The target is a density of states near the Fermi level of 0.659 states/eV per atom for TiAu4 (I4/m), with a tolerance of 0.010 states/eV per atom. Runs with r2SCAN in VASP 6.6.1 are made at different values of the thickness of a film with (101) faces until it is met. The accessible settings are limited to 6.7, 10.1, 13.5 and 16.9 Å.

Starting at 16.9 Å, the calculation returns 0.462 states/eV per atom. The first run used an extreme setting, and its value was too low. Only settings on one side therefore remain. The next run uses 13.5 Å. It gives 0.500 states/eV per atom.

The direction was correct, but the step was too short. The search continues at 6.7 Å, which yields 0.666 states/eV per atom. This lies within the tolerance of the target, and the search ends.